We search 13 crystals that contain tungsten for a maximum zone-centre phonon frequency without LO shift of 175.4 cm⁻¹, allowing 30.0 cm⁻¹. The candidates are calculated one after another with SevenNet-0, using SevenNet.

Each candidate's mean atomic mass is already available, as the table shows.

```
candidate,structure,mean atomic mass (u)
WTeO6,P4/mmm,50.9
VWN2,P-6m2,65.7
LiEuHfWO6,F-43m,61.7
TaNbW2Mo2,Amm2,138.9
WSn2,P6_422,140.4
WS2,Fd-3m,82.7
VW3Si8,Immm,68.9
Co3W3Si2Ge,P-6,95.2
TiTa4WC6,C2/m,85.6
WSnSeS3,Ima2,79.6
Hf2Nb2WN5,Immm,79.7
Nb4WMo5,P4/mmm,103.5
MnZnAl9W,P-6m2,45.6
```

Among crystals that contain tungsten, a higher mean atomic mass mostly goes with a lower maximum zone-centre phonon frequency without LO shift, according to earlier results. We use this to choose the next candidate.

The first candidate is MnZnAl9W, with a maximum zone-centre phonon frequency without LO shift of 358.4 cm⁻¹. The value exceeds the target, which points to a crystal with a higher mean atomic mass. VW3Si8 has 68.9 u, and its calculation gives 366.5 cm⁻¹. The rule of thumb fails for VW3Si8, whose result moved away from the target. So the mean atomic mass is not the whole story. We continue the search. Since the value is too high, we choose TiTa4WC6, whose mean atomic mass is higher, at 85.6 u. Its result is 619.1 cm⁻¹. The result for TiTa4WC6 moved away from the target, against the rule of thumb, so the mean atomic mass is not all that counts. The search continues. To bring the value down, we pick a crystal whose mean atomic mass is higher: TaNbW2Mo2, at 138.9 u. The result is 197.8 cm⁻¹. With 197.8 cm⁻¹, TaNbW2Mo2 meets the target. In all, four runs were needed.